Searching among crystals of space group Imm2 for a chosen transverse speed of sound

The task is to pick, from 10 crystals of space group Imm2, a crystal with a transverse speed of sound of 3.74 km/s within 0.09 km/s. We calculate the transverse speed of sound with PET-OMat-S in UPET, one candidate at a time.

The following table gives the mean nearest-neighbour distance of the candidates, as found in earlier calculations.

| candidate | mean nearest-neighbour distance (Å) |
|---|---|
| ZnCdHgTe3 | 2.7840 |
| Ge7Sn3 | 2.5600 |
| Ga3Sb2P | 2.4939 |
| Hf2TiCN2 | 2.2177 |
| SrEuSiGe3 | 2.7131 |
| CoIrRuSi6 | 2.3333 |
| Al3Sb2P | 2.4937 |
| Al3PN2 | 1.9863 |
| LaZnCu | 2.7870 |
| HgPb2Te3 | 3.0434 |

The choice is guided by a trend seen in earlier results for crystals of space group Imm2: a larger mean nearest-neighbour distance mostly comes with a lower transverse speed of sound. A first calculation for SrEuSiGe3 yields a transverse speed of sound of 2.01 km/s. That falls short, so a crystal with a smaller mean nearest-neighbour distance is next. For CoIrRuSi6, with a mean nearest-neighbour distance of 2.3333 Å, we find 3.01 km/s. A straight line through the last two results puts the target at a mean nearest-neighbour distance of about 2.0560 Å. Of the remaining candidates, Al3PN2 comes nearest with 1.9863 Å, and it gives 5.33 km/s. From a linear estimate based on the last two candidates, a mean nearest-neighbour distance of about 2.2241 Å should meet the target. The nearest remaining crystal is Hf2TiCN2, with 2.2177 Å, and its result is 3.80 km/s. That settles the search: this crystal is the one that was looked for.